## Finding the right biaxial strain in the (001) plane for the mean nearest-neighbour distance of Ti2C (Fd-3m)

For Ti2C (Fd-3m), we want a mean nearest-neighbour distance of 2.1137 Å (within 0.0020 Å) and ask which biaxial strain in the (001) plane gives it. Calculations with GFN1-xTB in tblite were used to find out. Our choice was restricted to the settings we could actually run, which were -3, -2, -1 and 0 %.

We started at 0 % and got 2.1271 Å. Our current value is too high. From physics we expect that stretching a crystal usually moves its atoms apart. Following that, we chose -1 %, and it gave 2.1126 Å. That lies within the tolerance of the target, so no more runs are needed. An interpolation between the runs puts the exact value of 2.1137 Å at about -0.92 %.